The question is which of 12 crystals of space group C222 has a formation energy of -2.911 eV/atom, within 0.100 eV/atom. The formation energy is calculated one candidate at a time with PBE in VASP 6.6.1. Earlier calculations give the mean nearest-neighbour distance for every candidate. The following table lists them.

```
candidate    mean nearest-neighbour distance (Å)
In8AuPd                                   2.8279
Hf3TiO8                                   2.0170
Al8Cu2AgPt                                2.5974
ZrHfNb2O8                                 2.0551
NbCr2Si6                                  2.4798
Hf8C5N                                    2.2680
Ga3Ge2BiSe8                               2.5834
ZrTa2Si6                                  2.6072
HfTi2SnS8                                 2.4179
Al8Cu2PtRu                                2.5621
Ti2TaNbO8                                 2.0035
AlGa2P3                                   2.3813
```

Earlier results for crystals of space group C222 show that those with a larger mean nearest-neighbour distance mostly have a higher formation energy. This trend guides the choice of candidates.

Candidate one is AlGa2P3. Its calculated formation energy is -0.490 eV/atom. This is too high. A crystal with a smaller mean nearest-neighbour distance is next: Ti2TaNbO8, with 2.0035 Å. It gives -2.833 eV/atom. This crystal meets the requirement. The search ends after two runs.